At which biaxial strain in the (0001) plane does the volume per atom of Si3Ge5 (P3m1) reach 23.92 Å³, within 0.03 Å³? We answer this with calculations using GFN1-xTB in tblite. Runs are available at 0, +0.5, +1 and +1.5 % and at no other settings.

To begin, we try 0 %. The result is 23.44 Å³.

The result is too low, and stretching a crystal usually gives it more volume. Following that, we choose +1 % for the next run and obtain 23.77 Å³.

A linear estimate from the last two runs points to about +1.45 %. The nearest setting available is +1.5 %, and there the result is 23.94 Å³.

This result is close enough to the target, so the search stops after three runs.